Finding a crystal with a set mean nearest-neighbour distance among crystals that contain oxygen

This part of the report searches 12 crystals that contain oxygen for one with a mean nearest-neighbour distance of 2.055 Å, within 0.020 Å, and the mean nearest-neighbour distance of each candidate is calculated in turn with revPBE in SIESTA 5.4.2.

Since the mean atomic mass is already available for every candidate, it is given in the following table.

```
candidate,mean atomic mass (u)
Si3GeO8 (P2/m),23.7
Ti3NbO8 (P2/m),30.4
VWO5 (I4mm),45.0
SrNiSO (Pmmm),48.6
Mg4ZnO5 (I4/m),24.3
RbLiTa2O6 (Amm2),55.0
Hf3NbO8 (I-42m),63.0
Hf2SnPbO6 (P4/mmm),77.9
GeO2 (P4_12_12),34.9
Zr2SiPbO8 (I-4m2),45.5
ZnCd5O6 (C2/m),60.3
SrRu2PbO6 (Imm2),59.3
```

Previous results for crystals that contain oxygen reveal a tendency for a higher mean atomic mass to accompany a larger mean nearest-neighbour distance, and the candidates were chosen with this in mind.

The first calculation was done for Si3GeO8, and the result is 1.815 Å. The value is below the target, so the search moves to a candidate with a higher mean atomic mass. This is VWO5, whose mean atomic mass is 45.0 u, and it gives 1.840 Å. Because the last result is too low, Hf3NbO8 was taken next, as its mean atomic mass of 63.0 u is higher, and the calculation gives 2.051 Å. This value is sufficiently close to the target, so this crystal is the one the search was aiming for.